Among 15 crystals of two elements, which one has a maximum zone-centre phonon frequency without LO shift of 346.5 cm⁻¹, within 30.0 cm⁻¹? Calculations with LAK in VASP check one candidate at a time.

Earlier calculations provide the mean nearest-neighbour distance. The table shows it for each candidate.

| candidate | mean nearest-neighbour distance (Å) |
|---|---|
| TaB2 (P6/mmm) | 2.01 |
| NbN (rock salt) | 2.23 |
| AlNi (CsCl type) | 2.51 |
| CsI (CsCl type) | 4.00 |
| GaN (wurtzite) | 1.97 |
| BN (wurtzite) | 1.57 |
| CsBr (CsCl type) | 3.75 |
| InAs (wurtzite) | 2.69 |
| SiGe (R-3m) | 2.42 |
| InSb (zinc blende) | 2.90 |
| CsCl (CsCl type) | 3.58 |
| AlPt (CsCl type) | 2.67 |
| NbC (rock salt) | 2.26 |
| TaN (rock salt) | 2.22 |
| BP (wurtzite) | 1.97 |

The rule for crystals of two elements is simple. A larger mean nearest-neighbour distance mostly comes with a lower maximum zone-centre phonon frequency without LO shift. So mean nearest-neighbour distance guides the search.

We begin with CsCl and get 101.0 cm⁻¹.

The value is too low. A smaller mean nearest-neighbour distance should help, so we try InAs (2.69 Å). It gives 200.3 cm⁻¹.

The result is below the target. We pick a crystal with a smaller mean nearest-neighbour distance. This is SiGe, at 2.42 Å. It gives 485.6 cm⁻¹.

Draw a straight line through the last two results. It meets the target at a mean nearest-neighbour distance of about 2.55 Å. So we try AlNi, whose mean nearest-neighbour distance is 2.51 Å. It gives 342.8 cm⁻¹.

This is the crystal we were looking for.